## Finding the shear strain between [001] and [100] that gives TaNbB2 (Amm2) a chosen mean nearest-neighbour distance

The mean nearest-neighbour distance of TaNbB2 (Amm2) should come to 2.127 Å, within 0.001 Å. The question is which shear strain between [001] and [100] achieves this. Runs with PET-OMAD-S in UPET are used to find out. The search is limited to 0, +0.75, +1.5 and +2.25 %. Runs cannot be made at any other setting.

The opening run uses 0 %. It yields 2.137 Å. The first run used the setting at one end of the range. Its value was too high. Only settings on one side remain. The next run uses +1.5 %. It gives 2.127 Å. That is close enough to 2.127 Å. No further runs are needed.